## Search among crystals of space group Fmm2 that contain sulfur for a set effective electron mass

The task is to find an effective electron mass of 0.853 mₑ, within 0.030 mₑ, among 11 crystals of space group Fmm2 that contain sulfur. Candidates are calculated one at a time using r2SCAN in the unnamed plane-wave code.

Earlier calculations give the band gap of each candidate:

```
candidate,band gap (eV)
GaCd2AgSe2S2,1.2
MgCu2SiSe2S2,1.7
CdAg2GeSe2S2,0.5
Li3PSe2S2,2.2
K3PSe2S2,2.5
Na3PSe2S2,2.0
Mg2ZnHgTe2S2,1.4
ZnAg2GeSe2S2,0.4
Zn2AlAgS2O2,0.6
TiZnCu2Se2S2,0.6
Cu2HgSiSe2S2,0.5
```

Earlier results for crystals of space group Fmm2 that contain sulfur show that those with a larger band gap mostly have a larger effective electron mass. This guides the choice of candidates.

The first result, for CdAg2GeSe2S2, is 0.104 mₑ.

The value is short of the target, so we pick Na3PSe2S2, whose band gap is larger at 2.0 eV. The calculation gives 0.628 mₑ.

The result falls short of the target. We move to a larger band gap and take K3PSe2S2 (2.5 eV), which yields 0.838 mₑ.

That meets the target of 0.853 mₑ within the tolerance. The search ends here, after three runs.